Here the question is at what biaxial strain in the (11-20) plane the minimum direct gap of Mg5HgSe2S4 (P3m1) comes to 1.06 eV within 0.01 eV, and it is answered by PBEsol calculations run in VASP 6.6.1. Runs are restricted to -4.5, -3, -1.5 and 0 %.

A value of 1.21 eV is obtained in the first run, at 0 %. The first run was made at one end of the available range, and its result was too high. Only settings on one side of it therefore remain, and the next run uses −1.5 %, which gives 1.16 eV.

The linear estimate based on the last two runs is about −4.5 %. Running at the nearest available setting, −4.5 %, yields 1.05 eV. This lies within the tolerance, so the search ends here.